Our aim was to identify, among 14 crystals of space group P4/nmm, a crystal with a basal-plane lattice thermal conductivity at 300 K of 3.08 W/(m K) to within 0.10 W/(m K). Each candidate's basal-plane lattice thermal conductivity at 300 K was calculated in turn with PBEsol in GPAW.

Below, each candidate appears with its mean atomic mass, which was available from the outset.

```
candidate  mean atomic mass (u)
CsKS                       68.0
KNaTe                      63.2
RbNaS                      46.8
KCdP                       60.8
RbCaAs                     66.8
NaMgAs                     40.7
LiBeP                      15.6
RbLiS                      41.5
CsNaS                      62.7
NaZnAs                     54.4
KLiTe                      57.9
CsCdP                      92.1
KLiS                       26.0
RbLiSe                     57.1
```

Since earlier work on crystals of space group P4/nmm found that a higher mean atomic mass usually accompanies a lower basal-plane lattice thermal conductivity at 300 K, the candidates were chosen with this in mind.

1. Our starting point was CsNaS, for which the calculation gave 1.50 W/(m K).
2. The result was too low. We therefore chose a candidate with a lower mean atomic mass, NaZnAs with 54.4 u, and obtained 3.06 W/(m K).

This brought the search to an end after two runs: NaZnAs gives 3.06 W/(m K), as close to 3.08 W/(m K) as required.